## Search among crystals of three elements for a target effective hole mass

Among 10 crystals of three elements, a crystal with an effective hole mass of 0.76 mₑ, to within 0.05 mₑ, was sought. Candidates were calculated one after another with LAK, using VASP. The following table records the band gap of the candidates, taken from calculations made earlier.

| candidate | structure | band gap (eV) |
|---|---|---|
| LiAlSe2 | R3m | 1.501 |
| ScTaO4 | P-4m2 | 3.212 |
| K4ICl3 | Pm-3m | 5.054 |
| In4As3P | Cm | 0.499 |
| CsMgBr3 | P6_3/mmc | 5.086 |
| Ga4As3P | Cm | 1.302 |
| Mg4SeO3 | Pm-3m | 4.243 |
| GaCuS2 | P3m1 | 0.574 |
| GaInN2 | P-4m2 | 0.821 |
| AlInO3 | R3c | 3.213 |

Earlier results for crystals of three elements showed that those with a larger band gap mostly had a larger effective hole mass, and this guided the choice of candidates.

ScTaO4 was calculated first, and its effective hole mass was found to be 1.33 mₑ. Being too high, the result led to the choice of LiAlSe2, a crystal with a smaller band gap of 1.501 eV, which yielded 0.80 mₑ. This crystal satisfied the requirement of 0.76 mₑ, and the search closed after two runs.